Using PBEsol in Quantum ESPRESSO, we searched for the pressure at which the change in volume per atom of YScInN3 (C2/m) came to -7.06 %, within 0.30 %. For this question, the available settings were 4, 8, 12 and 16 GPa, and each run used one of these values.

The first setting tried was 4 GPa, and the result was -2.06 %.

With the first result too high at the outermost setting, only one direction was left to search. I then ran 12 GPa, and it gave -5.65 %.

A linear estimate from the last two runs put the target at about 15.1 GPa. The closest setting available was 16 GPa, and the run there gave -7.20 %.

The result was within the tolerance, and the search ended here after three runs.